For Zn2Cd4Te5Se (Pmm2), the biaxial strain in the (010) plane is varied until the band gap reaches 0.968 eV, within 0.010 eV. Each value comes from r2SCAN in VASP. Runs are only possible at the settings 0, +0.8, +1.6 and +2.4 %.

At +2.4 %, the calculation gives 0.871 eV. +0.8 % is tried next and gives 1.053 eV. It was the only direction left, because the first run used an extreme setting and its value was too low. A straight line through the two latest runs hits the target near +1.55 %, so the next run is at +1.6 %. It gives 0.963 eV. This meets the target of 0.968 eV within tolerance, and the search ends after three runs in total.